Screening films with (10-10) faces for a specified surface energy

Among 12 films with (10-10) faces, one with a surface energy of 0.653 J/m², within 0.050 J/m², was to be found. Candidates were calculated one at a time with EAM in LAMMPS.

From earlier calculations, the following values of mean nearest-neighbour distance are available for the candidates:

```
candidate           crystal structure    film  mean nearest-neighbour distance (Å)
Ag(10-10)                         hcp   7.4 Å                               2.8506
Fe3Co3NiPd2(10-10)               P31m   7.7 Å                               2.4827
AlAg(10-10)                      R-3m   5.1 Å                               2.7388
Pd(10-10)                         hcp   4.8 Å                               2.6465
Mg(10-10)                         hcp  22.0 Å                               3.1586
AuPd(10-10)                      R-3m   4.1 Å                               2.6926
TaCu(10-10)                      R-3m   5.6 Å                               2.5751
Cu(10-10)                         hcp  13.1 Å                               2.5325
Ni(10-10)                         hcp   6.4 Å                               2.4537
Fe2Ni(10-10)                    P-3m1   3.5 Å                               2.3687
TaW2(10-10)                     P-3m1   3.9 Å                               2.6574
AgAu(10-10)                      R-3m   6.8 Å                               2.7684
```

Earlier results for films with (10-10) faces show that those with a larger mean nearest-neighbour distance mostly have a lower surface energy, and this was used to guide the choice of candidates. A value of 1.382 J/m² was obtained for AuPd(10-10), the first candidate. To bring the result down, Ag(10-10) was taken next, as its mean nearest-neighbour distance of 2.8506 Å is larger. It gave 0.658 J/m². The target of 0.653 J/m² is met within the tolerance, so this crystal is the one that was sought.